Of 11 crystals of space group R3m, we looked for one with a maximum zone-centre phonon frequency without LO shift of 589.37 cm⁻¹ to within 20.00 cm⁻¹, calculating the maximum zone-centre phonon frequency without LO shift with SevenNet-l3i5 in SevenNet for one candidate at a time.

From earlier calculations, the candidates had the following values of bulk modulus:

```
candidate	bulk modulus (GPa)
Ga2In3Sb3As2	40.25
Mg3Zn2Se2S3	55.47
AlInCd3O6	126.63
Mg3Zn4O7	125.27
CdPbSeS	46.91
Ge4Sn5Pb	43.42
ZrHfSiC	159.35
Li4Mg2GaAu	38.66
Y2Sc2InN5	180.80
In2Pd3PCl	64.05
In4SbAs2P	43.92
```

For crystals of space group R3m, a higher bulk modulus had mostly come with a higher maximum zone-centre phonon frequency without LO shift in earlier results, so the search followed that trend.

First, AlInCd3O6 was calculated and gave 662.84 cm⁻¹. The value exceeded the target, so we moved to a lower bulk modulus and took In2Pd3PCl (64.05 GPa), which gave 388.05 cm⁻¹. Following a straight line through the last two points to a bulk modulus of about 109.90 GPa, we chose Mg3Zn4O7 (125.27 GPa). The result was 597.35 cm⁻¹. This was the crystal the search had been looking for, found after three runs.